# Finding the biaxial strain in the (001) plane that gives Al3InO6 (Cm) a target strain normal to the plane

Target: a strain normal to the plane of -0.6 % ± 0.1 % for Al3InO6 (Cm). The setting varied is biaxial strain in the (001) plane, and each run is a SevenNet-0 calculation in SevenNet. The available settings are limited to -1, -0.5, +0.5 and +1 %.

Starting at -1 %, the value obtained is 0.6 %. The value so far is too high. Since a crystal that is stretched in a plane usually gets thinner across it, the next run used -0.5 %, which gave 0.3 %.

Drawing a straight line through the last two results puts the target near +1.00 %. At +1 %, the nearest setting available, the value is -0.6 %. That lies close enough to -0.6 %, and the search stops after three runs.